Search among crystals that contain indium for a given mean nearest-neighbour distance

The task is to find which of 12 crystals that contain indium has a mean nearest-neighbour distance of 2.37 Å, within 0.03 Å. Single-candidate runs with PBE in VASP are used. For all candidates the mean atomic mass is available in advance, as listed below.

| candidate | structure | mean atomic mass (u) |
|---|---|---|
| Sc5In2N7 | I4/mmm | 39.5 |
| MgIn2GeO6 | P-6m2 | 42.3 |
| ZnIn2GeO6 | R-3 | 46.4 |
| In3BAs2P2 | R3m | 70.9 |
| BeIn2P2S | P-6m2 | 55.4 |
| Y2InN3 | C2/m | 55.8 |
| Al3In2SbAs4 | Cm | 73.2 |
| GaIn5P6 | P-4m2 | 69.1 |
| MnAlInCu | P4mm | 65.1 |
| In5Sb3As2 | R3m | 108.9 |
| ZnIn4SnN6 | Cm | 60.6 |
| GaInCu2O4 | Pnnm | 47.0 |

Earlier results for crystals that contain indium show that those with a higher mean atomic mass mostly have a larger mean nearest-neighbour distance. This guides the choice of candidates.

Run 1: GaIn5P6, mean nearest-neighbour distance 2.54 Å. Too high. Moving to a lower mean atomic mass, Y2InN3 (55.8 u) is calculated next and gives 2.41 Å. By a linear estimate, the target corresponds to a mean atomic mass of roughly 51.7 u. Of those left, BeIn2P2S, at 55.4 u, is the closest and yields 2.36 Å. With a deviation from 2.37 Å inside the tolerance, this crystal is the one sought.